The aim is to find the pressure that brings the volume per atom of FeWSeS3 (P3m1) to 17.14 Å³, with a tolerance of 0.03 Å³. Runs were done with rev-vdW-DF2 in VASP 6.6.1. The available settings are limited to 0, 0.5, 1 and 1.5 GPa.

The initial run was done at 0 GPa and yields 17.60 Å³. The value so far is too high. Since pressure lowers the volume per atom, the next run uses 1 GPa, which gives 17.24 Å³. A linear estimate from the last two runs puts the target at about 1.28 GPa. The closest setting available, 1.5 GPa, was used and gives 17.09 Å³. No available setting reaches the target of 17.14 Å³ within tolerance. It is bracketed by the neighbouring settings 1 GPa and 1.5 GPa, of which 1.5 GPa is closer, with 17.09 Å³. From a straight line between the two results, the target would be met at about 1.33 GPa.